The question to be answered is at which biaxial strain in the (001) plane the minimum direct gap of Ge4Se3S (Pm) reaches 0.612 eV, within 0.030 eV. It is answered by calculations with LDA in GPAW 26.7.0. Prior to these calculations, each crystal structure was relaxed with rev-vdW-DF2. The settings at which a calculation may be performed are restricted to -2.4, -1.6, -0.8 and 0 %.

The search is begun at 0 %, where 0.925 eV is found. The first run is made at an extreme setting and yields a value that is too high. The remaining settings all lie on one side of it, so -0.8 % is chosen next. The result is 0.799 eV. The change was in the right direction but too small. A run at -1.6 %, further along, yields 0.679 eV. If the last two points are joined by a straight line, the target is met at roughly -2.05 %. At -2.4 %, the nearest setting that can be used, the result is 0.554 eV. Between -2.4 % and -1.6 %, which are neighbours among the available settings, the result passes through 0.612 eV. Neither value is within the tolerance, however. The setting -2.4 % comes closest, giving 0.554 eV. If a straight line is drawn between the two results, the target is met at about -2.03 %.